Find the biaxial strain in the (001) plane for which the mean nearest-neighbour distance of Si5GeN8 (I-4) is 1.785 Å, to within 0.001 Å. The mean nearest-neighbour distance comes from GFN1-xTB calculations in tblite. The available settings are -0.8, 0, +0.8 and +1.6 %. There are no runs at any other setting.

The first calculation, at 0 %, yields 1.783 Å.

Current value: too low. The physics says that stretching a crystal usually moves its atoms apart, so the next setting is +1.6 %, and it yields 1.794 Å.

Between 0 % and +1.6 % the result crosses the target. So +0.8 % next, giving 1.789 Å.

0 % and +0.8 % are neighbouring settings, and the target of 1.785 Å lies between their results. Neither result is within the tolerance, so no setting qualifies. The closest is 0 %, at 1.783 Å. A straight line between the two results reaches 1.785 Å at about +0.27 %.